At what share of Se replaced by S does the band gap of In2CdSe4 (I-4) reach 1.25 eV, within 0.03 eV? Calculations with PBEsol in SIESTA are used to answer this. Calculations are available only at 0, 25, 50, 75 and 100 %.

We start at 0 %, which gives 0.81 eV.
Settings on only one side remain after the first run, at an extreme setting, returned a value that is too low. Running 25 % next gives 0.94 eV.
A straight line through the two latest runs meets the target at roughly 85 %. The next run is therefore at 75 %, the nearest available setting, giving 1.24 eV.
The target value 1.25 eV is reached within the tolerance, which ends the search.